Search for the share of Pt replaced by Ni at which TiPtGe (half-Heusler) reaches a set Debye temperature

Using the unnamed code with PBEsol, I determine at which share of Pt replaced by Ni the Debye temperature of TiPtGe (half-Heusler) is 438.7 K, to within 9.0 K. My calculations are restricted to the settings 0, 25, 50, 75 and 100 %, so I cannot evaluate any value in between.

My first calculation is at 25 %, with a result of 356.4 K. With the value below the target and only one run done, I probe at 0 %. The result is 325.8 K. Drawing a straight line through the last two runs puts the target at roughly 92 %. I take 100 %, the nearest available, and get 496.2 K. I estimate the target at about 66 % with a straight line through the previous two runs. Running at 75 %, the nearest setting, I obtain 435.5 K. With this the target is met, and I close the search after four runs.

Below, the runs described in this protocol are given in the order in which I made them.

<table>
<tr><th>share replaced (%)</th><th>elastic Debye temperature (K)</th></tr>
<tr><td>25</td><td>356.4</td></tr>
<tr><td>0</td><td>325.8</td></tr>
<tr><td>100</td><td>496.2</td></tr>
<tr><td>75</td><td>435.5</td></tr>
</table>